# Elastic constant C44 across crystals of four elements: looking for a match

Goal: among 11 crystals of four elements, one with an elastic constant C44 of 81.3 GPa, within 4.0 GPa. I run MACE-MPA-0+D3(BJ) in MACE on the candidates one after the other. Earlier calculations give the following mean nearest-neighbour distances for the candidates:

```
candidate   structure  mean nearest-neighbour distance (Å)
MgAl4CdO8       F-43m                                1.943
Mg2ZnTe2S        P3m1                                2.588
TiMnIrGe        F-43m                                2.594
ScSb3Te5S         R3m                                2.911
MgZnCd2Te4       P3m1                                2.755
Y2ScAlO6        P-6m2                                2.015
AlCd2CuTe4      I-42m                                2.663
Ba2YbSbO6       Fm-3m                                2.226
Al4SbAsP2       P-42m                                2.417
Sc4ZnCdO8       F-43m                                2.082
BaCaSn2O6      P4/mmm                                2.205
```

From what I have seen before for crystals of four elements, the elastic constant C44 tends to fall as the mean nearest-neighbour distance rises. I pick candidates on that basis.

Candidate 1 is Ba2YbSbO6. Result: 43.8 GPa. That falls short, so I went to a smaller mean nearest-neighbour distance with MgAl4CdO8 (1.943 Å): 113.9 GPa. Linear estimate: mean nearest-neighbour distance about 2.075 Å. Nearest remaining: Sc4ZnCdO8, 2.082 Å. Result: 79.2 GPa. Good enough: this crystal meets the target, and it took three runs.